Problem: find a crystal among 9 crystals of space group I-4m2 with an elastic constant C44 of 43 GPa, within 1 GPa. Method: calculate the elastic constant C44 with SevenNet-0 in SevenNet, candidate by candidate.

The table below lists the formation energy of every candidate, taken from earlier calculations.

| candidate | formation energy (eV/atom) |
|---|---|
| Zr2SiGeO8 | -2.81 |
| NbAl2Ru | -0.48 |
| ZrGeO4 | -2.39 |
| BaNbMnP2 | -0.74 |
| Ga2InP3 | -0.34 |
| In2CuPSe2 | -0.38 |
| LuTaSiGeO8 | -2.70 |
| ZrNiRuSi2 | -0.81 |
| Zn4CuO5 | -1.25 |

In crystals of space group I-4m2, as earlier results show, the elastic constant C44 is mostly lower where the formation energy is higher. This points to which candidate to take.

Our first choice is In2CuPSe2, and its elastic constant C44 is 25 GPa. Since the value is too low, we choose Zn4CuO5, whose formation energy is lower, at -1.25 eV/atom. Its result is 51 GPa. A linear estimate based on the last two results points to a formation energy of about -0.98 eV/atom. We take ZrNiRuSi2, whose formation energy of -0.81 eV/atom is closest among those left, and get 43 GPa. The search is therefore complete after three runs, and this crystal is the answer.